# PdSi (Pnma): choice of thickness of a film with (001) faces for a target mean nearest-neighbour distance

PBEsol calculations in Quantum ESPRESSO are used to find the thickness of a film with (001) faces that gives PdSi (Pnma) a mean nearest-neighbour distance of 2.4231 Å. A result within 0.0007 Å counts as a match. Calculations can be run at 6.1, 9.1, 12.2 and 15.2 Å and at no other settings.

At 12.2 Å, the first result is 2.4204 Å.
The result is too low. With only one point, the direction is unknown. A second run at 6.1 Å gives 2.4093 Å.
The value moved away from the target. The search turns to 15.2 Å, on the other side. The result is 2.4230 Å.
That is within the allowed distance from 2.4231 Å. The search is complete.